The pressure required for LiNb2HO6 (R3) to have a lattice parameter c of 13.9851 Å, within a tolerance of 0.0090 Å, is found through a series of PBEsol calculations in VASP 6.6.1. Calculations are available only at the settings 0, 1.5, 3 and 6 GPa.

The first run, at 0 GPa, gives 14.1627 Å. Physical reasoning fixes the next step. The present value is too high, and pressure usually shortens the lattice parameters, so the search continues with 3 GPa, giving 14.0674 Å. Following a straight line through the two latest results leads to about 5.6 GPa. The nearest setting, 6 GPa, produces 13.9794 Å. The result therefore matches the target of 13.9851 Å within the tolerance, and no further runs are needed.